At which biaxial strain in the (001) plane does the minimum direct gap of SiGeO4 (I4_1md) come to 4.013 eV, to within 0.040 eV? This is answered here by r2SCAN calculations using the unnamed plane-wave code. Calculations are available only at the settings -3, -1.5, 0, +1.5 and +3 %.

A first calculation is made at −3 %, with the result 4.444 eV. The first run was made at an extreme of the available settings, and the value obtained was too high. Only the settings on one side therefore remain, and −1.5 % is taken next. It gives 4.218 eV. A linear estimate from the last two results places the target near −0.1 %. The closest setting available is 0 %, which yields 4.017 eV. With this result inside the tolerance, the search is complete after three runs.